Which of the crystals of space group Cm has the wanted volume per atom

The task is to find, among 13 crystals of space group Cm, one whose volume per atom is 22.0 Å³ within 0.9 Å³. The volume per atom comes from PBEsol calculations in VASP, run for one candidate at a time.

The mean atomic mass is already known for every candidate and is listed below.

| candidate | mean atomic mass (u) |
|---|---|
| RbBr | 83 |
| NaSi2P3 | 29 |
| Al3GaO6 | 25 |
| Al3In5N8 | 48 |
| CoPt9Ir6 | 185 |
| NaLaMnMoO6 | 41 |
| Mg3BiSb | 81 |
| NaI | 75 |
| SiGe3 | 61 |
| Si5Ge11 | 59 |
| AlIn3N4 | 53 |
| Al3Ga5N8 | 34 |
| MgZn3O4 | 36 |

Among crystals of space group Cm, a higher mean atomic mass has mostly gone with a larger volume per atom in earlier results, so the next candidate is chosen accordingly.

For MgZn3O4, the first candidate, the result is 11.8 Å³.

To bring the value up, the next candidate has a higher mean atomic mass: RbBr (83 u). The result is 35.1 Å³.

Linearly, the last two results point to a mean atomic mass near 57 u. The next candidate is Si5Ge11, whose mean atomic mass of 59 u is nearest, and it gives 21.8 Å³.

With this result inside the tolerance, the search is complete after three runs.